Tuning the volume per atom of Al2O3 (corundum) by uniaxial strain along z

The target is a volume per atom of 8.95 Å³ for Al2O3 (corundum), with a tolerance of 0.01 Å³. The uniaxial strain along z is varied between runs, each calculated with PBE in the unnamed plane-wave code. At settings other than 0, +0.75, +1.5, +2.25 and +3 %, no runs could be done.

At 0 %, the first calculation yields 8.76 Å³. The current result is too low, and stretching a crystal usually gives it more volume. This fixes the side on which the next setting is chosen. At +0.75 % the calculation gives 8.83 Å³.

Drawing a straight line through the two most recent results gives an estimate of about +2.04 %. At the nearest available setting, +2.25 %, the value is 8.96 Å³. Since this value satisfies the tolerance, the search terminates after three runs.

All runs of this section are collected in the following table in chronological order.

```
strain (%),volume per atom (Å³)
0,8.76
0.75,8.83
2.25,8.96
```